Here the candidates are 13 crystals of space group R3m, and the target is a formation energy of -0.648 eV/atom within 0.030 eV/atom. We compute it with PBE+D3(BJ) in Quantum ESPRESSO for one crystal at a time. Previous calculations have already given the mean nearest-neighbour distance of all candidates, summarised below.

```
candidate,mean nearest-neighbour distance (Å)
GaSbTe2Se,2.845
BiSb3Te6,3.048
Bi3SbSe6,2.884
Al2CuS4,2.267
Ga4TeSeS2,2.443
GaInS2,2.440
Hg2PBr,2.576
In2SeS,2.596
MgZnBrN,2.286
BiSb3S6,2.722
AlCuSeO,2.186
Al2SeS,2.383
InBi3Se3S3,2.787
```

For crystals of space group R3m, earlier results suggest a simple rule: a larger mean nearest-neighbour distance usually means a higher formation energy. We let this rule steer the search. Our first candidate, Hg2PBr, gives -0.117 eV/atom. The value exceeds the target. Next is AlCuSeO, with a smaller mean nearest-neighbour distance, namely 2.186 Å. The calculation gives -0.826 eV/atom. Fitting a straight line to the last two results points to a mean nearest-neighbour distance of about 2.284 Å. The nearest candidate left is MgZnBrN with 2.286 Å, and we find -0.701 eV/atom. A linear estimate from the last two points suggests a mean nearest-neighbour distance near 2.328 Å. The closest remaining candidate is Al2SeS, at 2.383 Å, which gives -0.780 eV/atom. Here the trend breaks down: Al2SeS ends up further from the target. We keep in mind that the mean nearest-neighbour distance is only a rough guide and continue. As the value falls short of the target, the next candidate is chosen with a larger mean nearest-neighbour distance. This is Ga4TeSeS2 (2.443 Å), which yields -0.534 eV/atom. A straight line through the last two results puts the target at a mean nearest-neighbour distance of about 2.415 Å. Of the crystals left, GaInS2 comes nearest (2.440 Å), and it gives -0.637 eV/atom. We have found the crystal we were looking for, after six runs.